Sought is the biaxial strain in the (0001) plane at which MgZn2O3 (P3m1) has a volume per atom of 11.46 Å³, within 0.02 Å³. Calculations with PBEsol in the unnamed plane-wave code are used. Runs are restricted to -3, -2, -1 and 0 %, and no other settings can be used.

The first run, at 0 %, gives 11.81 Å³. It is known that stretching a crystal usually gives it more volume. With the current value too high, -1 % was therefore chosen next, and 11.70 Å³ was obtained. Linear estimation from the last two runs gives about -3.2 %. The run is made at -3 %, the closest available, with the result 11.45 Å³. The target of 11.46 Å³ is thus met within the tolerance, and the search is concluded after three runs.